Looking through crystals that contain boron for a set value of Young's modulus

Which of these 10 crystals that contain boron comes to a Young's modulus of 90.9 GPa within 20.0 GPa? Candidates are taken one at a time, with PET-OMAD-S calculations in UPET. Earlier calculations give the following values of volume per atom for the candidates.

```
candidate  structure  volume per atom (Å³)
In3BAs4        P-43m                 23.86
HfNbB2        Pmn2_1                 11.90
AlB5P6            Cm                 12.84
V3B3N8           P-6                  9.53
TaB2          P6/mmm                  9.03
B3P2C6N           P1                  7.42
CrB         I4_1/amd                  8.13
Zr2HfB6         R-3m                  9.97
AlInBAs3        Imm2                 21.09
B4As3N         P-43m                 11.45
```

For crystals that contain boron, earlier data show a lower Young's modulus mostly accompanying a larger volume per atom. That trend informs which candidate comes next. We begin with B4As3N. Its Young's modulus is calculated as 322.3 GPa. As the result is above the target, the next candidate should have a larger volume per atom. AlInBAs3, at 21.09 Å³, comes out at 94.0 GPa. This crystal meets the target of 90.9 GPa, so no further candidates need checking.